Finding the biaxial strain in the (0001) plane that gives Ge3Sn (P-3m1) a wanted density

For Ge3Sn (P-3m1), we search for the biaxial strain in the (0001) plane that yields a density of 5.27 g/cm³, allowing a deviation of 0.01 g/cm³. Each trial is a calculation with PBE in GPAW. The settings available for the runs are limited to -1.6, -0.8, 0, +0.8 and +1.6 %.

At 0 %, the initial run gives a value of 5.20 g/cm³. The result up to this point is too low. It is known that stretching a crystal usually lowers its density, so the setting has to be shifted accordingly, and with -1.6 % the calculation gives 5.34 g/cm³. A linear estimate from the last two runs places the target at roughly -0.80 %, so the next run is at the nearest available setting, -0.8 %. It gives 5.27 g/cm³. That is within the tolerance around the target of 5.27 g/cm³, which brings the search to an end.